**On the formation energy of crystals of three elements and the search for a target value**

A crystal with a formation energy of -2.3685 eV/atom within 0.1000 eV/atom is sought among 13 crystals of three elements. The calculations, performed one candidate at a time, employ r2SCAN+D3(BJ)-ATM in the unnamed code. The volume per atom of each candidate, known from earlier calculations, is listed below.

| candidate | structure | volume per atom (Å³) |
|---|---|---|
| B6PN5 | Cm | 6.781 |
| LaTaO4 | P2/c | 13.716 |
| InCuTe2 | I-42d | 29.896 |
| Zr3AlN | Cmcm | 17.337 |
| ZrHf3O8 | P1 | 11.135 |
| ZrTa3C4 | Pm-3m | 11.449 |
| Nb2SeS | P-6m2 | 16.536 |
| Sr2TiO4 | I4/mmm | 13.487 |
| Nb4CN3 | P3m1 | 10.986 |
| Ga5SbAs4 | Imm2 | 23.610 |
| AlGa2As3 | Imm2 | 22.550 |
| NbMoSe4 | Pmma | 21.501 |
| TaPO4 | Cmcm | 10.865 |

As earlier results for crystals of three elements show, candidates whose volume per atom is larger usually have a formation energy that is higher as well. The search is steered by this trend.

1. The search starts with Nb2SeS, which gives -0.9334 eV/atom.
2. The value lies above the target. The next candidate, TaPO4, has a smaller volume per atom of 10.865 Å³ and gives -2.3604 eV/atom.

With this result, the desired crystal has been found after two runs in total.